## Finding the biaxial strain in the (111) plane at which Li2O (antifluorite) reaches a target band gap

To locate the biaxial strain in the (111) plane at which Li2O (antifluorite) attains a band gap of 5.709 eV within 0.004 eV, we performed r2SCAN calculations in GPAW at several settings. Runs are available at -1.6, -0.8, 0, +0.8 and +1.6 % and at no other setting.

The search opens with a run at 0 %, which gives 5.698 eV.

The first value is below the target, and to learn which direction to take, we perform a second run at +0.8 %, where the result is 5.651 eV.

The last step went the wrong way, so the next run is made on the other side, at -0.8 %, and gives 5.711 eV.

The result therefore agrees with the target of 5.709 eV within the tolerance, and no further runs are needed.